Among 11 crystals of space group P31m, we look for a maximum zone-centre phonon frequency without LO shift of 637.9 cm⁻¹ within 20.0 cm⁻¹, running PET-OMat-S calculations in UPET 0.3.1 for one candidate at a time. Earlier calculations give the volume per atom for each candidate, as the table lists.

<table>
<tr><th>candidate</th><th>volume per atom (Å³)</th></tr>
<tr><td>Si5Sn</td><td>22.6</td></tr>
<tr><td>Cd6Te3SeS2</td><td>31.7</td></tr>
<tr><td>Si5SnC6</td><td>11.3</td></tr>
<tr><td>Sc3Al2InN6</td><td>13.3</td></tr>
<tr><td>ScIn5N6</td><td>15.8</td></tr>
<tr><td>In5BN6</td><td>13.8</td></tr>
<tr><td>ZrRuSb</td><td>19.4</td></tr>
<tr><td>Hg3SeS2</td><td>28.3</td></tr>
<tr><td>MgCd3Co2O6</td><td>14.6</td></tr>
<tr><td>AlGa2In3Sb6</td><td>33.3</td></tr>
<tr><td>Al3Ga3As2PN3</td><td>16.7</td></tr>
</table>

For crystals of space group P31m, earlier results show that the maximum zone-centre phonon frequency without LO shift mostly falls as the volume per atom rises, with a larger volume per atom giving a lower maximum zone-centre phonon frequency without LO shift. This steers the search. First we calculate Cd6Te3SeS2 and obtain 245.3 cm⁻¹. The last value lies below the target, so the next candidate needs a smaller volume per atom. We choose Al3Ga3As2PN3 (16.7 Å³), which gives 646.2 cm⁻¹. With 646.2 cm⁻¹, Al3Ga3As2PN3 reaches the target of 637.9 cm⁻¹. The search takes two runs.